A search was undertaken among 8 crystals that contain cadmium for a linear thermal expansion coefficient at 300 K of 3.90 ×10⁻⁶/K, within 0.30 ×10⁻⁶/K. Candidates are treated individually, with LDA in VASP 6.6.1.

The table below records the shear modulus of the candidates, taken from earlier calculations.

```
candidate,shear modulus (GPa)
CdZnS2 (P-4m2),25.6
ZnCdTe2 (P-4m2),19.2
CdSe (zinc blende),16.3
Cd3HgSe4 (P-43m),15.6
Cd2TeSe (P-4m2),15.3
CdGeN2 (R-3m),89.2
CdF2 (fluorite),36.6
HgCdSe2 (P-4m2),15.2
```

Within crystals that contain cadmium, earlier results suggest that the linear thermal expansion coefficient at 300 K is mostly larger where the shear modulus is higher. The candidates are chosen with this in mind. The search started from CdF2, for which the calculated linear thermal expansion coefficient at 300 K is 14.87 ×10⁻⁶/K. The last result is too high, so a crystal with a lower shear modulus was taken next: HgCdSe2, with a shear modulus of 15.2 GPa. It gave 1.96 ×10⁻⁶/K. From a linear estimate through the last two points, a shear modulus of about 18.4 GPa is expected to meet the target. ZnCdTe2, with 19.2 GPa, lies closest, and it gave 6.27 ×10⁻⁶/K. The result lies above the target. Accordingly, Cd2TeSe was selected, whose shear modulus of 15.3 GPa is lower. Its calculation yielded 3.80 ×10⁻⁶/K. This crystal meets the requirement, and the search is accordingly closed.